The question is at which shear strain between [11-20] and [1-100] the minimum direct gap of SiC (wurtzite) reaches 4.53 eV, within 0.01 eV. Calculations with mBEEF in VASP answer it. The set of accessible settings is limited to 0, +2.25, +4.5 and +6.75 %.

Run 1: +6.75 %. Result: 4.35 eV. The first run used a setting at one end of the range. Its result was too low. Only settings on one side now remain. The next run uses +4.5 %. It gives 4.44 eV.

The last two results define a straight line. It meets the target near +2.3 %. The next run is at +2.25 %, the nearest available setting, and gives 4.53 eV. The condition is fulfilled. No further runs are needed.